This search asks which of 14 crystals that contain phosphorus has a band gap of 2.458 eV, within 0.100 eV. We calculate the band gap with RPBE in GPAW 26.7.0, one candidate at a time. Before these calculations, we relax all crystal structures with PBE. Below, we list the mean atomic mass that is already known for each candidate.

| candidate | mean atomic mass (u) |
|---|---|
| Co4SnP (P-6m2) | 64.2 |
| GaPO4 (P3_121) | 27.4 |
| AlIn3P4 (P-43m) | 61.9 |
| Al2SbP (F-43m) | 51.7 |
| Ca2PbP2 (P-4m2) | 69.9 |
| Ga3SbP2 (P3m1) | 65.5 |
| MoP2O8 (Pnnm) | 26.0 |
| Ga2In4As3P3 (Cm) | 76.4 |
| AlIn2AsP2 (P3m1) | 65.6 |
| GaIn5Sb4P2 (Cm) | 99.4 |
| Ga3BiSbP (Imm2) | 95.1 |
| Si5GeP4N4 (Pm) | 28.1 |
| Al3Ga3AsP5 (P1) | 43.3 |
| Li3PSeS3 (Amm2) | 28.4 |

Earlier results for crystals that contain phosphorus show that those with a higher mean atomic mass mostly have a smaller band gap. This guides the choice among the candidates.

For Ga2In4As3P3, the first candidate, the calculation yields 0.000 eV. Too low, so we choose Li3PSeS3, whose mean atomic mass is lower at 28.4 u. Its result is 2.487 eV. That matches the target of 2.458 eV within the tolerance, and the search ends after two runs.